**Selection among films with (11-20) faces of a crystal with a prescribed ionisation energy**

The aim is to identify, among 9 films with (11-20) faces, one with an ionisation energy of 6.8 eV within 0.1 eV. The candidates are calculated one after the other with HSE06 in VASP. The crystal structures had been relaxed beforehand with r2SCAN. From earlier calculations, the band gap is known for each of the candidates. The table below gives these values.

```
candidate          crystal structure    film  band gap (eV)
ZnSiO3(11-20)                    R3m   7.8 Å           4.62
Al2PN(11-20)                    P3m1  10.5 Å           1.82
MgZnO2(11-20)                   P3m1   8.2 Å           3.78
Li5NCl2(11-20)                  R-3m   7.2 Å           2.54
Al2In2P3N(11-20)                P3m1   7.7 Å           1.93
Cd4Te2SeS(11-20)                 R3m   8.8 Å           2.18
GaInAs2(11-20)                  P3m1   4.1 Å           2.43
Sn2Pb3Se4S(11-20)                R3m   4.2 Å           1.87
GaIn4As5(11-20)                  R3m   8.5 Å           1.53
```

In earlier results for films with (11-20) faces, the ionisation energy mostly rises with the band gap, a larger band gap going with a higher ionisation energy. This trend guides the selection.

The first candidate is GaInAs2(11-20), for which an ionisation energy of 5.8 eV is obtained.

Since the value falls short of the target, a candidate with a larger band gap is chosen, namely MgZnO2(11-20) (3.78 eV). The calculation yields 6.8 eV.

The result lies within the tolerance of the target, so this is the crystal that was looked for, and the search is concluded after two runs.